## Biaxial strain in the (001) plane required for a target mean nearest-neighbour distance in Si2GeN4 (Pm)

A target mean nearest-neighbour distance of 1.7563 Å, with a tolerance of 0.0010 Å, is set for Si2GeN4 (Pm). The required biaxial strain in the (001) plane is located by calculations with PET-MAD-S 1.6 in UPET 0.3.1. Runs are restricted to 0, +1, +2 and +3 %.

A first run is made at +1 % and gives 1.7492 Å. The value obtained so far is too low. Since stretching a crystal usually moves its atoms apart, +3 % was run next, and 1.7592 Å was obtained.

A straight line through the last two runs reaches the target at about +2.4 %. The nearest available setting, +2 %, gives 1.7542 Å. Between the adjacent settings +2 % and +3 % the result passes 1.7563 Å, but neither run is within the tolerance. The search therefore ends with no setting found. 1.7542 Å, for +2 %, is the closest value, and a straight line between the two results reaches 1.7563 Å at about +2.4 %.